This part asks at which pressure the lattice parameter a of Sc2AlGaN4 (R3m) comes to 3.010 Å, with a tolerance of 0.002 Å. To answer this, calculations were run with LDA in CP2K 2026.2. No settings other than 0, 3, 6 and 9 GPa can be used in the calculations.

Starting at 0 GPa, the calculated value is 3.034 Å. At this stage the value is too high. Since pressure usually shortens the lattice parameters, the search moved to 3 GPa, and the calculation there gave 3.022 Å.

Following a straight line through the last two points, the target should be reached at about 6.0 GPa. At 6 GPa, the closest setting available, the result is 3.010 Å. The result is within the tolerance, so the search is complete after three runs.